At which biaxial strain in the (001) plane does the mean nearest-neighbour distance of ZrTiO4 (Cmmm) reach 1.9686 Å, within 0.0010 Å? We answer this with rigid-ion Morse calculations in LAMMPS. Only the settings -1, -0.5, 0, +0.5 and +1 % are available for runs.

A first run at 0 % returns 1.9766 Å.

Because stretching a crystal usually moves its atoms apart, a result that is too high points to -0.5 % as the next setting. That run gives 1.9713 Å.

Since the last step did not go far enough, the next run lies beyond it, at -1 %, and gives 1.9652 Å.

Between -1 % and -0.5 % there is no further setting, and the target of 1.9686 Å sits between their results. Neither is within the tolerance. The search reports -0.5 % as the closest, at 1.9713 Å, and estimates by a straight line that the target lies near -0.72 %.